### Selecting one of the crystals that contain iron by its density of states near the Fermi level

The search covers 16 crystals that contain iron. The goal is a density of states near the Fermi level of 0.46 states/eV per atom, within 0.02 states/eV per atom. Each candidate is calculated in turn with PBE in Quantum ESPRESSO 7.5.

The mean nearest-neighbour distance of each candidate is known from earlier calculations. The table lists it.

```
candidate	structure	mean nearest-neighbour distance (Å)
FeCoNi2	Cmmm	2.48
LiFeP	P4/nmm	2.35
ZnFeO2	P4/mmm	2.03
Fe2CoPd	P-6m2	2.53
FeCo3Ni3Pt	P4mm	2.51
FeCo2	P-3m1	2.48
YFeO3	cubic perovskite	2.04
MnFeCo3Pd3	P4mm	2.53
Cr3Ga2Fe3C2	P-4m2	2.06
BaFe2As2	I4/mmm	2.54
FeRuSi4	P4/mmm	2.34
FeNiPt	P3m1	2.55
Nb3V3Fe2	R3m	2.59
FeNi2Si	Heusler	2.45
Nb3Ga2Fe3C2	P-4m2	2.17
CaFeCoSb2	I-4m2	2.68
```

Earlier results for crystals that contain iron show that a larger mean nearest-neighbour distance mostly goes with a higher density of states near the Fermi level. This guides the choice among the candidates.

First comes LiFeP, with a density of states near the Fermi level of 0.51 states/eV per atom. The result is above the target, so a crystal with a smaller mean nearest-neighbour distance comes next. This is FeRuSi4, with 2.34 Å. Its result is 0.62 states/eV per atom. FeRuSi4 moved the result the wrong way despite its mean nearest-neighbour distance. The mean nearest-neighbour distance does not decide everything. The search continues. We are above the target and therefore move to a smaller mean nearest-neighbour distance. For Cr3Ga2Fe3C2, at 2.06 Å, we find 0.81 states/eV per atom. This is a step away from the target, contrary to the rule of thumb. The mean nearest-neighbour distance of Cr3Ga2Fe3C2 did not predict it well. The search continues. Since the result exceeds the target, the next choice is ZnFeO2, whose mean nearest-neighbour distance of 2.03 Å is smaller. It yields 0.46 states/eV per atom. This is the crystal sought. The search took four runs.